## Setting the biaxial strain in the (10-10) plane to match a wanted minimum direct gap for Al3AsP2 (P3m1)

At what biaxial strain in the (10-10) plane does Al3AsP2 (P3m1) reach a minimum direct gap of 2.81 eV, to within 0.02 eV? To find out, we run G0W0@LDA calculations in ABINIT 10.8.3 at several settings. The geometries going into these calculations come from a prior relaxation with PBEsol. The set of settings that can be run is fixed to 0, +0.75, +1.5 and +2.25 %.

Running at 0 % first, we obtain 2.90 eV.

With the first run at the end of the range already too high, every remaining candidate lies on one side. The workflow picks +0.75 % and obtains 2.82 eV. Since the value is within the tolerance, the workflow stops at this point.